The strain along [001] under uniaxial stress at which Mn3Ge (Cu3Au type) reaches a given magnetocrystalline anisotropy energy

For Mn3Ge (Cu3Au type), the magnetocrystalline anisotropy energy should be −0.06 meV/atom, within 0.01 meV/atom. Which strain along [001] under uniaxial stress gives this? PBEsol calculations in VASP 6.6.1 are used to find out. The choice of setting is limited to -3, -1.5, 0, +1.5 and +3 %.

The calculation at 0 % comes first. It gives 0.00 meV/atom. Too high, and one run gives no direction. A second run follows at +1.5 %. It gives −0.03 meV/atom.

Draw a straight line through the last two results. It meets the target near +3.0 %. So the next run is at +3 %, which gives −0.06 meV/atom. That is close enough. The search took three runs.

Here are all the runs, in the order in which they were made.

<table>
<tr><th>strain (%)</th><th>magnetic anisotropy, positive for an easy axis (meV/atom)</th></tr>
<tr><td>0</td><td>0.00</td></tr>
<tr><td>1.5</td><td>−0.03</td></tr>
<tr><td>3</td><td>−0.06</td></tr>
</table>